This search asks which of 10 films with (001) faces reaches a work function of 4.67 eV, within 0.04 eV. The work function is computed for a single candidate at each step, with PBEsol in GPAW 26.7.0. The table below lists the mean nearest-neighbour distance for every candidate, taken from earlier calculations.

| candidate | crystal structure | film | mean nearest-neighbour distance (Å) |
|---|---|---|---|
| FeCo2Se4(001) | C2/m | 5.3 Å | 2.241 |
| AlMoB(001) | Cmcm | 10.8 Å | 2.142 |
| WSi2(001) | I4/mmm | 11.7 Å | 2.561 |
| RhGe(001) | Pnma | 6.5 Å | 2.436 |
| Li2CuAg3(001) | – | 14 Å, Cu at the surface | 2.686 |
| MoGe2(001) | Pnma | 12.8 Å | 2.572 |
| GeO2(001) | I4_1/amd | 6.8 Å | 1.898 |
| ZrGe(001) | rock salt | 10.8 Å | 2.666 |
| TiWO4(001) | P2_1/c | 7.4 Å | 1.888 |
| NbAl12(001) | Im-3 | 7.6 Å | 2.706 |

Earlier results give us a hint for films with (001) faces. Those whose mean nearest-neighbour distance is larger mostly have a work function that is smaller, so we pick candidates with that in mind.

The first candidate is MoGe2(001), with a work function of 4.02 eV.

We need to go up, so we try a smaller mean nearest-neighbour distance: FeCo2Se4(001) at 2.241 Å, which gives 5.07 eV.

Drawing a straight line through the two latest results suggests a mean nearest-neighbour distance of about 2.367 Å. The closest remaining candidate is RhGe(001) (2.436 Å), which gives 4.68 eV.

With this result within the tolerance, we have found our crystal after three runs in total.